Finding the crystal among crystals of space group Pa-3 with the wanted elastic constant C12

This search goes through 12 crystals of space group Pa-3 looking for an elastic constant C12 of 106 GPa, within 4 GPa. We run PET-OMat-S+D3(BJ) in UPET on one candidate at a time. For each candidate, the mean nearest-neighbour distance is known from calculations done before. The values are:

\begin{tabular}{lr}
\hline
candidate & mean nearest-neighbour distance (Å) \\
\hline
ScHO2 & 1.45 \\
AlAs & 2.43 \\
LuHO2 & 1.47 \\
TlHO2 & 1.49 \\
MgTe2 & 2.82 \\
CaTe2 & 2.91 \\
AlHO2 & 1.38 \\
GaAs & 2.44 \\
InHO2 & 1.46 \\
InAs & 2.64 \\
BeTe2 & 2.66 \\
SrTe2 & 2.96 \\
\hline
\end{tabular}

Previous calculations on crystals of space group Pa-3 show a pattern: where the mean nearest-neighbour distance is larger, the elastic constant C12 is mostly lower. This steers our choice. We began with InAs, whose elastic constant C12 comes out at 37 GPa. To bring the value up to the target, we chose a crystal with a smaller mean nearest-neighbour distance, namely TlHO2 at 1.49 Å. The result is 101 GPa. A linear estimate from the last two results points to a mean nearest-neighbour distance near 1.40 Å. The nearest remaining candidate is AlHO2 (1.38 Å), which gives 104 GPa. This is the one we were looking for, found after three runs.